### AlGa3P4 (Pmm2): share of Ga replaced by In required for a specified density

The density of AlGa3P4 (Pmm2) depends on the share of Ga replaced by In, and PET-OMat-S runs in UPET 0.3.1 are used to find where it reaches 4.09 g/cm³, within 0.02 g/cm³. The workflow accepts 0, 33.3, 50, 83.3 and 100 % as settings and no others.

The search starts at 83.3 %, where the result is 4.06 g/cm³. The value is below the target, and the direction is not yet known. A second run is made at 100 %, giving 4.14 g/cm³. Between 83.3 % and 100 % the result passes the target of 4.09 g/cm³, but both values stay outside the tolerance and no further setting is available. The best result is 4.06 g/cm³, at 83.3 %. A straight line through the two results reaches the target at about 90 %.